Among 8 films with (001) faces, I looked for one with an electron affinity of 2.22 eV, give or take 0.10 eV. Each candidate was calculated separately with PBEsol in Quantum ESPRESSO 7.5. These are the mean nearest-neighbour distance values from earlier calculations, one per candidate:

| candidate | crystal structure | film | mean nearest-neighbour distance (Å) |
|---|---|---|---|
| ZnSiO3(001) | C2/m | 22.1 Å | 1.767 |
| BiVO4(001) | I4_1/a | 8.7 Å | 1.823 |
| KTcO4(001) | I4_1/a | 9.4 Å | 1.894 |
| NaBr(001) | rock salt | 11.8 Å | 2.937 |
| LiAlO2(001) | P4_12_12 | 6.3 Å | 1.740 |
| InS(001) | Pnnm | 3.9 Å | 2.520 |
| BaCl2(001) | Pnma | 18.7 Å | 3.051 |
| AlN(001) | rock salt | 18.2 Å | 2.016 |

Among films with (001) faces, the earlier data show mean nearest-neighbour distance and electron affinity mostly moving in opposite directions: a larger mean nearest-neighbour distance usually means a smaller electron affinity. The choice of candidates follows that.

The first calculation is for LiAlO2(001). It gives 2.52 eV.

Since the result is above the target, I picked a crystal with a larger mean nearest-neighbour distance, KTcO4(001) with 1.894 Å, and got 4.24 eV.

KTcO4(001) went in the opposite direction to what the mean nearest-neighbour distance suggested, so the mean nearest-neighbour distance is only a rough guide. Since the result is above the target, I picked a crystal with a larger mean nearest-neighbour distance, NaBr(001) with 2.937 Å, and got 2.19 eV.

This one meets the target of 2.22 eV, so the search ends here after three runs.